## Finding the pressure that gave CaZrAl2O6 (R32) a set mean nearest-neighbour distance

Aim of this series: the pressure giving CaZrAl2O6 (R32) a mean nearest-neighbour distance of 1.9279 Å within 0.0006 Å, found from runs with PBEsol in VASP. Only the settings 0, 1.5, 3 and 4.5 GPa were available for runs.

Started at 0 GPa. Result: 1.9325 Å.

Since the value was too high and pressure usually brings the atoms closer together, the setting was moved to 1.5 GPa. That run gave 1.9280 Å. This result was close enough to the target of 1.9279 Å, within the tolerance, and the search was finished.